Search over biaxial strain in the (10-10) plane for the maximum zone-centre phonon frequency without LO shift of Mg (hcp)

Mg (hcp), maximum zone-centre phonon frequency without LO shift. Want 232.75 cm⁻¹, within 2.00 cm⁻¹. Will scan biaxial strain in the (10-10) plane. MEAM calculations in LAMMPS. Settings are limited to -1.5, 0, +1.5 and +3 %. Other values cannot be run.

At −1.5 % the value is 261.36 cm⁻¹. Too high at the first run, which sat at the edge of the settings. So we can only go one way. The next run uses +1.5 %. Result: 234.02 cm⁻¹. Close enough to 232.75 cm⁻¹. Search done after two runs.